### Locating a prescribed band gap among crystals of space group Imm2 that contain selenium

A search was undertaken among 9 crystals of space group Imm2 that contain selenium for a band gap of 0.20 eV, within 0.03 eV. Candidates are treated individually, with LDA in GPAW. Before the present calculations, PBE had been used to relax the crystal structures.

The known values of mean atomic mass for the candidates are collected in the table below.

| candidate | mean atomic mass (u) |
|---|---|
| ZnCd2SeS2 | 72.2 |
| Zn2CdSe3 | 80.0 |
| CdHg4Se4S | 126.3 |
| Hg3Te2Se | 156.0 |
| Cd3Te2Se | 111.9 |
| Zn5Te2SeS2 | 72.5 |
| Cd2HgSeS2 | 94.8 |
| Zn3Te2Se | 88.4 |
| Sc2GeSeS3 | 48.2 |

The choice among the candidates draws on earlier results for crystals of space group Imm2 that contain selenium, in which those with a higher mean atomic mass mostly have a smaller band gap.

The first candidate is Zn5Te2SeS2, whose band gap comes out as 0.74 eV. Because the result is too high, a candidate with a higher mean atomic mass followed, namely CdHg4Se4S with 126.3 u. The calculated value is 0.00 eV. The last two results, taken on a straight line, point to a mean atomic mass of approximately 111.8 u. This is best matched among the remaining crystals by Cd3Te2Se, with 111.9 u. The result was 0.19 eV. This crystal meets the requirement, and the search is accordingly closed.